Among 9 films that contain oxygen, we seek one whose electron affinity equals 5.33 eV within 0.07 eV, evaluating the candidates one after another with BLYP in SIESTA. The calculations start from structures that had already been relaxed with r2SCAN.

Earlier calculations provide the band gap for every candidate, as summarised below.

```
candidate      crystal structure    film  band gap (eV)
LuVO4(110)              I4_1/amd   5.0 Å          3.060
NaNbO3(11-20)                R3c  11.0 Å          2.562
TiO2(010)                   Pbca   9.2 Å          2.566
Ta2O5(010)                  Cmmm  19.5 Å          0.902
In2O3(010)                  Pbcn   5.5 Å          0.664
TaInO4(010)                 P2/c  11.6 Å          3.126
Au2O3(010)                  Fdd2  12.8 Å          0.271
NaNO2(010)                  Imm2  13.5 Å          1.921
LaClO(100)                P4/nmm  12.4 Å          4.148
```

Since earlier results for films that contain oxygen show a larger band gap mostly accompanying a smaller electron affinity, the search among them relied on this tendency.

For the first candidate, Ta2O5(010), the calculation gives 4.23 eV. The result is below the target, so Au2O3(010), with a smaller band gap of 0.271 eV, is calculated next and gives 6.08 eV. From the last two results, a linear estimate suggests a band gap of about 0.527 eV. Among the remaining crystals, In2O3(010) (0.664 eV) lies nearest and gives 5.29 eV. That places it within the tolerance, and the search concludes after three runs.